Finding the biaxial strain in the (001) plane that gives AlGaInP3 (Imm2) a chosen minimum direct gap

At what biaxial strain in the (001) plane does the minimum direct gap of AlGaInP3 (Imm2) come to 2.20 eV, within 0.02 eV? I answered this with HSE06@PBE calculations in GPAW 26.7.0. Prior to the calculations reported here, each structure was relaxed with PBEsol. For this part of the report, the only settings that could be modelled were 0, +1, +2 and +3 %.

The search began with a run at +3 %, giving 1.96 eV. The first run used the setting at one end of the available range, and the value it gave was too low. This meant that only the settings on one side of it were left to try, so the next run used +2 %, which gave 2.12 eV. Moving in the same direction but further, to +1 %, gives 2.21 eV. As this falls within the tolerance, no further runs were needed. An interpolation between the runs suggests that exactly 2.20 eV corresponds to about +1.11 %.